Calculations with PBEsol in VASP 6.6.1 are used to locate the biaxial strain in the (11-20) plane at which the strain normal to the plane of NiBi (NiAs type) equals 0.8 % to within 0.2 %. Runs are available only at -1.6, -0.8, +0.8 and +1.6 %.

A first calculation at +0.8 % yields −0.9 %. Because a crystal that is stretched in a plane usually gets thinner across it, a value that is too low calls for a move toward −0.8 %. That run gives 0.9 %. This is within the tolerance, and the search ends. Interpolation gives about −0.711 % as the setting for exactly 0.8 %.